Among 15 crystals that contain iron, I searched for one with a net spin moment per atom of 0.320 μB, within 0.060 μB. The calculations used WC in GPAW, one candidate per run.

From earlier calculations we have the mean nearest-neighbour distance for each candidate:

| candidate | structure | mean nearest-neighbour distance (Å) |
|---|---|---|
| FePt | CsCl type | 2.62 |
| FePd | CsCl type | 2.61 |
| FeNi3 | Cu3Au type | 2.48 |
| LiFeF4 | Cmmm | 1.95 |
| LiFeH4 | Cmmm | 1.63 |
| AlFe3 | Fm-3m | 2.46 |
| CrAlFe2 | Heusler | 2.43 |
| FeRh | CsCl type | 2.58 |
| Fe6SiPb | R-3m | 2.37 |
| ZnFe3C | Pm-3m | 2.03 |
| Fe3Ni | Cu3Au type | 2.47 |
| FeRu | CsCl type | 2.53 |
| Fe3Sn | P6_3/mmc | 2.51 |
| AlFe2Mo | Heusler | 2.51 |
| FeNiSb | P-62m | 2.50 |

For crystals that contain iron, earlier results link the two properties. Those with a larger mean nearest-neighbour distance mostly have a larger net spin moment per atom. I picked candidates on that basis.

FeNiSb came first. Its net spin moment per atom is 0.681 μB.

The value is too high. Next came Fe6SiPb, with a smaller mean nearest-neighbour distance of 2.37 Å. That gives 1.392 μB.

The rule of thumb doesn't hold for Fe6SiPb. Its result moved away from the target, so mean nearest-neighbour distance is not the whole story. Being too high, the result led to the choice of LiFeF4, a crystal with a smaller mean nearest-neighbour distance of 1.95 Å, which yielded 0.832 μB.

That is too high. So the next candidate has a smaller mean nearest-neighbour distance: LiFeH4, at 1.63 Å. It gives 0.279 μB.

That settles it, after four runs in total.